The task is to find the biaxial strain in the (0001) plane at which CaAl9Pt2 (P6/mmm) has a strain normal to the plane of -0.8 %. A result within 0.2 % counts. We use PBE in VASP. The answer must come from the settings we can actually run. Those are -2, -1, +1 and +2 %, and only those.

First try: -1 %. This gives 1.0 %. So far the value is too high. Since a crystal that is stretched in a plane usually gets thinner across it, the search moves to +1 %. That run gives -0.9 %. This is close enough to the target of -0.8 %. We stop here.